Searching crystals that contain titanium for a target maximum zone-centre phonon frequency without LO shift

Here the question is which of 12 crystals that contain titanium gives a maximum zone-centre phonon frequency without LO shift of 584 cm⁻¹. A deviation of 20 cm⁻¹ is allowed. The maximum zone-centre phonon frequency without LO shift is calculated candidate by candidate, using MACE-MPA-0 in MACE 0.3.16.

The mean nearest-neighbour distance of every candidate is known from earlier calculations. Here they are.

\begin{tabular}{lr}
\hline
candidate & mean nearest-neighbour distance (Å) \\
\hline
HfTi2CN2 (P3m1) & 2.17 \\
HfTiN2O (I4mm) & 1.95 \\
TiCdSi2O7 (C2) & 1.72 \\
TiTaSi (Ima2) & 2.60 \\
Hf2TiRuO8 (C222) & 2.01 \\
TiNiGe2 (Pmn2\_1) & 2.46 \\
ZrTiPb2O6 (I4/m) & 2.14 \\
Ti3Ni3SiGe2 (P-6) & 2.43 \\
HfTiPb2O6 (Pmm2) & 2.06 \\
Ti2NbN3 (I4/mmm) & 2.09 \\
TiTaNbRu9 (P4mm) & 2.74 \\
TiInF4 (P-43m) & 1.99 \\
\hline
\end{tabular}

Earlier results cover crystals that contain titanium. In them, the maximum zone-centre phonon frequency without LO shift is mostly lower where the mean nearest-neighbour distance is larger. This helps decide which candidate to try. The first calculation is for Hf2TiRuO8. It gives a maximum zone-centre phonon frequency without LO shift of 741 cm⁻¹. This lies above the target. A larger mean nearest-neighbour distance should help. HfTi2CN2 is taken next, with a mean nearest-neighbour distance of 2.17 Å. The result is 582 cm⁻¹. The value lies within the tolerance. The crystal we wanted has been found.